We search 10 nitrogen-doped crystals for a substitution energy of 5.0 eV, within 0.1 eV, calculating one candidate at a time with MACE-MPA-0 in MACE. The table below collects the change in volume per atom of each candidate, as earlier calculations give it.

\begin{tabular}{lrrr}
\hline
candidate & crystal structure & defect & change in volume (\%) \\
\hline
Ca4P2O & I4/mmm & N-doped, cell of 35 atoms & 0.235 \\
Ti3SiC2 & P6\_3/mmc & N-doped, cell of 48 atoms & -0.106 \\
ScB2 & P6/mmm & N-doped, cell of 24 atoms & -1.218 \\
AlGa7As8 & Pm & N-doped, cell of 32 atoms & -3.626 \\
Mg2TiO4 & Imma & N-doped, cell of 28 atoms & 1.034 \\
TiSiGeSnO8 & Imm2 & N-doped, cell of 36 atoms & 0.407 \\
Ba3ZrSn2O9 & P4/mmm & N-doped, cell of 30 atoms & 0.332 \\
PtS & P4\_2/mmc & N-doped, +1.5\% biaxial strain in the (001) plane, cell of 32 atoms & -1.348 \\
La5YO9 & R3 & N-doped, cell of 30 atoms & 0.467 \\
In2PO5 & P-1 & N-doped, cell of 32 atoms & -1.408 \\
\hline
\end{tabular}

Earlier results for nitrogen-doped crystals show that those with a larger change in volume per atom mostly have a higher substitution energy. We use that to pick which candidate to try. First up is N-doped Ca4P2O. It comes out at 4.1 eV. That is too low, so we pick a crystal with a larger change in volume per atom: N-doped Mg2TiO4, at 1.034 %, which gives 5.0 eV. Here we find it: this is the crystal we are after.